For TiO2 (C2/m), we look for the biaxial strain in the (001) plane that gives a minimum direct gap of 2.79 eV, accepting a deviation of 0.02 eV. The runs are done with VASP 6.6.1 at the PBEsol level. Each run must use one of the settings -3, -1.5, 0, +1.5 and +3 %. Other settings are not available.

The starting point is 0 %, with a result of 2.96 eV. The value is above the target. A single run does not show the direction, so we try -1.5 % next and obtain 3.08 eV. A straight line through the last two runs reaches the target at about +2.1 %. The nearest available setting is +1.5 %, which gives 2.86 eV. The last two runs, joined by a straight line, point to roughly +2.5 %. At +3 %, the nearest setting available, the result is 2.80 eV. That is close enough to the target, and no further run is needed.